We look for the share of As replaced by Sb that brings the maximum zone-centre vibration frequency of AlAs (zinc blende) to 346.1 cm⁻¹, with a tolerance of 2.0 cm⁻¹. Each run uses LDA in CP2K. You can run the calculation only at 0, 25, 50, 75 and 100 %.

A first calculation at 75 % gives 360.0 cm⁻¹.

The value is above the target. A single run gives no direction, so you try 25 % next and get 393.2 cm⁻¹.

A straight line through the two latest points meets the target at roughly 96 %. At 100 %, the nearest setting, the result is 346.7 cm⁻¹.

The run at 100 % gives 346.7 cm⁻¹, close enough to 346.1 cm⁻¹. You stop here after three runs.